At which share of S replaced by Br does the lattice parameter a of TiS2 (CdI2 type) come to 3.431 Å? The tolerance is 0.001 Å. Runs are done with r2SCAN+D3(BJ) in the unnamed code. Calculations can be done for 0, 5.56, 12.5 and 25 % and for no other settings.

At 0 %, the first calculation gives 3.403 Å. Run one was at an extreme setting. The value was below the target. Only one direction is left to search. 5.56 % was tried next. Result: 3.413 Å. A straight line through the last two runs reaches the target at about 15.6 %. The nearest available setting is 12.5 %. It gives 3.419 Å. Drawing a straight line through the two latest runs points to about 26.4 %. So the next run is at 25 %, which gives 3.431 Å. This is within the tolerance. The search ends here.